Finding a crystal with a given Young's modulus among crystals of space group P-6m2 that contain carbon

The target is a Young's modulus of 286 GPa, with a tolerance of 20 GPa. There are 10 crystals of space group P-6m2 that contain carbon to choose from. We calculate them one at a time, with PET-MAD-S 1.6 in UPET. The next table shows one known value per candidate. It is the volume per atom, taken from earlier calculations.

<table>
<tr><th>candidate</th><th>volume per atom (Å³)</th></tr>
<tr><td>TiW2CN2</td><td>10.1</td></tr>
<tr><td>Ti4AlBiC2</td><td>15.0</td></tr>
<tr><td>LiIn2TlC2</td><td>18.4</td></tr>
<tr><td>Cr2CO</td><td>8.4</td></tr>
<tr><td>VWC2</td><td>11.4</td></tr>
<tr><td>KIn2TlC2</td><td>21.8</td></tr>
<tr><td>NbVPC</td><td>12.4</td></tr>
<tr><td>NaIn2TlC2</td><td>20.3</td></tr>
<tr><td>Hf6AlSiC4</td><td>14.8</td></tr>
<tr><td>Ba2Na2CS</td><td>25.2</td></tr>
</table>

The volume per atom is a good guide here. For crystals of space group P-6m2 that contain carbon, earlier results show that a larger volume per atom mostly means a lower Young's modulus. We choose candidates with this in mind.

Our first choice is NaIn2TlC2. For it we obtain 57 GPa. The target is higher than this. We move to a crystal with a smaller volume per atom. That is NbVPC, at 12.4 Å³. The result is 353 GPa. A straight line through the last two results puts the target at a volume per atom of about 14.2 Å³. Of the remaining candidates, Hf6AlSiC4 comes nearest (14.8 Å³), and it gives 278 GPa. This crystal is the one we wanted. The search ends after three runs.